# Which of the crystals that contain boron has the wanted longitudinal speed of sound

The question was which of 11 crystals that contain boron had a longitudinal speed of sound of 8.665 km/s, within 0.200 km/s. We calculated the longitudinal speed of sound one candidate at a time, with MACE-MPA-0 in MACE.

The volume per atom of every candidate was already known from earlier calculations. Here they are.

\begin{tabular}{lrr}
\hline
candidate & structure & volume per atom (Å³) \\
\hline
V3MnAl2B4 & Cm & 10.0 \\
Al2B2SbP3 & Fmm2 & 17.5 \\
Ti2InB & P6\_3/mmc & 16.0 \\
InBAsN & R3m & 15.4 \\
Al3BP2N2 & P-4m2 & 13.1 \\
Mg3InB & Pm-3m & 19.4 \\
Al2B2Sb3P & Fmm2 & 21.2 \\
LaIn2BO6 & R32 & 13.1 \\
Ti2AlB & P6\_3/mmc & 14.6 \\
FeCoNi2B2 & Fmm2 & 8.8 \\
Al3B3AsP5 & Pmm2 & 16.2 \\
\hline
\end{tabular}

For crystals that contain boron, earlier data linked volume per atom and longitudinal speed of sound. A larger volume per atom mostly came with a lower longitudinal speed of sound. That guided which candidate we tried.

Al3B3AsP5 was calculated first. The longitudinal speed of sound was 6.754 km/s. This was too low. We picked Al3BP2N2, with a smaller volume per atom of 13.1 Å³. The result was 8.724 km/s. Al3BP2N2 met the target with 8.724 km/s. We stopped after two runs.